I want to know at which biaxial strain in the (001) plane the density of YIn3 (Cu3Au type) reaches 7.505 g/cm³, within 0.008 g/cm³. I answer this with PBEsol calculations in the unnamed code. The available runs cover 0, +0.5, +1 and +1.5 % and nothing in between.

The run at +1 % comes out at 7.460 g/cm³.

With the value too low, I used what is known from physics: stretching a crystal usually lowers its density. That pointed me to 0 %, and the run gave 7.562 g/cm³.

Drawing a straight line through the last two results puts the target at about +0.56 %. At +0.5 %, the nearest setting I can use, the result is 7.510 g/cm³.

That is within the tolerance, so I ended the search here after three runs.